### A crystal with a target minimum direct gap among crystals that contain silicon

Which of 9 crystals that contain silicon has a minimum direct gap of 2.2 eV, within 0.2 eV? I calculated the minimum direct gap for one candidate at a time, using GLLB-SC in GPAW. The crystal structures had been relaxed with r2SCAN before these calculations. Each candidate's mean atomic mass is known beforehand and listed here.

| candidate | mean atomic mass (u) |
|---|---|
| HfSiO4 (P-42_1m) | 45.1 |
| SiSn (wurtzite) | 73.4 |
| Si7Sn (I-42m) | 39.4 |
| Si11Ge5 (Pm) | 42.0 |
| Si7GeC8 (P3m1) | 22.8 |
| SiSn (zinc blende) | 73.4 |
| Si5Ge (P-3m1) | 35.5 |
| Ge2SiN4 (Cc) | 32.8 |
| Si3N4 (Fd-3m) | 20.0 |

Earlier results for crystals that contain silicon show that those with a higher mean atomic mass mostly have a smaller minimum direct gap. I used this to choose the candidates.

1. Si11Ge5 comes first. The calculation gives 0.9 eV.
2. The value is too low, so a lower mean atomic mass is needed. Ge2SiN4, at 32.8 u, gives 4.4 eV.
3. The linear estimate from the last two results is a mean atomic mass of about 38.6 u. The closest remaining candidate is Si7Sn, at 39.4 u, giving 1.0 eV.
4. A straight line through the last two results puts the target at a mean atomic mass of about 37.1 u. Of those left, Si5Ge comes nearest (35.5 u), and it gives 1.5 eV.

After four runs, I have stopped the search with nothing found. The results and the search rule put the mean atomic mass of the wanted crystal between 32.8 u and 35.5 u, with 2.2 eV as the aim, but no candidate left untried lies in that interval. The closest was Si5Ge, with 1.5 eV.